I want to know at what pressure the basal-plane Drude plasma energy of Mg (hcp) comes to 7.444 eV, within 0.008 eV, and I determine this from PBE calculations run in VASP. The settings open to me are 0, 2, 4, 6 and 8 GPa. Nothing in between can be run.

My first setting was 0 GPa, which gives 7.596 eV. The first run was at the end of the setting range, and its value was too high. With only one direction left, I moved to 4 GPa, which gave 7.505 eV. A linear estimate from the last two points puts the target near 6.7 GPa. I ran the closest setting, 6 GPa, and got 7.463 eV. Since the change went the right way but fell short, the next setting is 8 GPa, further along. Result: 7.439 eV. That is within tolerance, so I stopped there.

I list the runs here in the sequence in which I carried them out.

```json
[
  {"pressure (GPa)": 0, "basal-plane Drude plasma energy (eV)": 7.596},
  {"pressure (GPa)": 4, "basal-plane Drude plasma energy (eV)": 7.505},
  {"pressure (GPa)": 6, "basal-plane Drude plasma energy (eV)": 7.463},
  {"pressure (GPa)": 8, "basal-plane Drude plasma energy (eV)": 7.439}
]
```